We search for the biaxial strain in the (0001) plane that brings the density of GaFe3Bi (R-3m) to 9.487 g/cm³ within 0.020 g/cm³, using PBE in VASP. The available runs cover -1.6, -0.8, 0, +0.8 and +1.6 % and no settings in between.

We start at 0 % and obtain 9.584 g/cm³. The current result is too high, and stretching a crystal usually lowers its density. The search therefore tries +0.8 % next and obtains 9.476 g/cm³.

This is close enough to 9.487 g/cm³ to meet the tolerance, so no further runs follow. Exactly 9.487 g/cm³ falls at approximately +0.719 % when we interpolate between runs.